Candidates are calculated one after another until one has an ionisation energy of 5.451 eV, within 0.020 eV. The pool holds 11 films that contain mercury. The method is LDA in SIESTA 5.4.2. Each candidate has a mean nearest-neighbour distance from earlier calculations. These values are collected in the table.

```
candidate         crystal structure                    film  mean nearest-neighbour distance (Å)
HgSe(110)               zinc blende                   4.3 Å                               2.5719
CdHgSeS(11-20)                 P3m1                   6.4 Å                               2.5080
Zn2CdHg3Te6(010)                 Cm                  13.4 Å                               2.6701
ZnHgTeSe(11-20)                P3m1                   8.5 Å                               2.5256
HgTe(110)                         –  7 Å, Te at the surface                               2.7799
CdHgS2(11-20)                   R3m                   8.3 Å                               2.4593
Zn3Hg2F10(001)                    –  8 Å, Hg at the surface                               1.9983
Hg3TeS2(110)                      –   7 Å, S at the surface                               2.6223
Hg2AsI(11-20)                   R3m                   6.7 Å                               2.6161
ZnHg2Te2Se(100)                Imm2                   6.6 Å                               2.6158
Hg3TeSe2(110)                     –  7 Å, Se at the surface                               2.6867
```

Among films that contain mercury, a larger mean nearest-neighbour distance mostly goes with a lower ionisation energy. This rule comes from earlier results. It is used to pick the next candidate.

1. Candidate one is Zn3Hg2F10(001). The calculated value is 6.499 eV.
2. The value is too high. The search moves to a larger mean nearest-neighbour distance. For HgSe(110), with 2.5719 Å, the result is 5.462 eV.

This crystal meets the target of 5.451 eV. The search ends here.